A search among crystals that contain nickel for a chosen density

Which of 11 crystals that contain nickel has a density of 7.20 g/cm³, within 0.20 g/cm³? The density is calculated for one candidate at a time, with PET-MAD-S 1.6 in UPET 0.3.1. The table lists the known mean atomic mass of each candidate:

```
candidate          mean atomic mass (u)
NiPd2RuSi4 (Pm)                   60.62
HfNi2Si2 (I4/mmm)                 70.41
NiCu3 (I4/mmm)                    62.33
Ni3Sn2P2 (R-3m)                   67.92
Ni2CuSn (Heusler)                 74.91
Co2NiSi6 (P-3m1)                  38.34
Co3NiSi8 (Cmmm)                   38.35
TiNiSi2 (P4/mmm)                  40.68
CrNi2Mo (P4/mmm)                  66.33
CoNiSi2 (P2_1)                    43.45
Ni2CuSn (Ama2)                    74.91
```

Among crystals that contain nickel, a higher mean atomic mass mostly goes with a higher density. Earlier results show this. We use it to pick the next candidate. The first candidate is CrNi2Mo. Its density comes out at 9.30 g/cm³. The value is above the target. Next is CoNiSi2, with a lower mean atomic mass of 43.45 u. It gives 6.72 g/cm³. Below target, so the search turns to a higher mean atomic mass. NiPd2RuSi4 has 60.62 u and gives 7.36 g/cm³. That is close enough to 7.20 g/cm³. The search ends after three runs.